# Matching a wanted net spin moment per atom within films with (110) faces that contain palladium

The net spin moment per atom should be 0.520 μB, within 0.070 μB. Candidates: 11 films with (110) faces that contain palladium, calculated in turn with PBE in SIESTA. Before the calculations, each structure was relaxed using PBEsol.

Each candidate's density of states near the Fermi level is already known from earlier calculations, as listed below.

```
candidate      crystal structure                    film  DOS within 0.2 eV of the Fermi level (states/eV per atom)
Ni6AuPd(110)                   –  8 Å, Au at the surface                                                       1.62
MnCrNiPd(110)                  –  8 Å, Cr at the surface                                                       1.07
NiCuPd2(110)                   –  8 Å, Cu at the surface                                                       1.38
NiAuPd2(110)                   –  8 Å, Au at the surface                                                       1.35
CoNiPd(110)                 I4mm                   9.2 Å                                                       1.22
NiPd(110)                      –  8 Å, Ni at the surface                                                       1.64
Co3Pd2(110)               I4/mmm                   5.5 Å                                                       1.17
Ni3Pd(110)                     –  8 Å, Pd at the surface                                                       1.70
MnCoNiPd(110)               Pmm2                   6.3 Å                                                       0.89
VMnNiPd(110)                   –   8 Å, V at the surface                                                       1.11
Fe2CoPd(110)              P4/mmm                   5.7 Å                                                       0.64
```

For films with (110) faces that contain palladium, earlier results link density of states near the Fermi level and net spin moment per atom: where the density of states near the Fermi level is higher, the net spin moment per atom is mostly smaller. This sets the order of the search. VMnNiPd(110) is calculated first and gives 1.555 μB. Above target. Next is NiPd(110), with a higher density of states near the Fermi level of 1.64 states/eV per atom: 0.564 μB. This crystal matches the target within the tolerance, which ends the search after two runs.